We seek the pressure that brings the lattice parameter c of MgGeO3 (P4mm) to 4.6414 Å. The tolerance is 0.0020 Å. Calculations use PET-OMat-S+D3(BJ) in UPET. Calculations are available only at 0, 0.5, 1 and 1.5 GPa.

The first run, at 0 GPa, gives 4.6754 Å. The current result is too high. It is known that pressure usually shortens the lattice parameters. The search therefore moves to 0.5 GPa, which gives 4.6643 Å. A straight line through the last two points meets the target near 1.53 GPa. We take 1.5 GPa, the nearest setting, which gives 4.6421 Å. The run at 1.5 GPa gives 4.6421 Å and meets the target.